Using HSE06 in the unnamed plane-wave code, we search for the pressure at which the minimum direct gap of Ce3ZrO8 (C2/m) comes to 3.83 eV, allowing a deviation of 0.02 eV. All structures enter these calculations after a prior relaxation with PBEsol. The calculations cover only the settings 0, 5, 10 and 20 GPa.

We begin at 10 GPa and obtain 3.92 eV. The value exceeds the target, and one point alone gives no direction. We therefore run at 20 GPa and find 4.07 eV. The last two runs, joined by a straight line, point to roughly 4.0 GPa. We choose 5 GPa, the nearest available setting, and find 3.83 eV. The result is close enough to the target of 3.83 eV, so no further run is needed.

All runs from the preceding discussion appear in the table below in the order of their execution.

| pressure (GPa) | minimum direct gap (eV) |
|---|---|
| 10 | 3.92 |
| 20 | 4.07 |
| 5 | 3.83 |